At which biaxial strain in the (0001) plane does the in-plane stress of Si3Ge (R3m) reach 2.82 GPa within 0.60 GPa? Determined by calculations with PBE in VASP 6.6.1. Of all settings, only -3, -1.5, +1.5 and +3 % can be used for runs.

First run at -3 % gives -6.63 GPa. +1.5 % comes next, because the value is too low and more stretching needs more tensile stress. It yields 2.81 GPa. This meets the target: 2.81 GPa at +1.5 %, reached in two runs.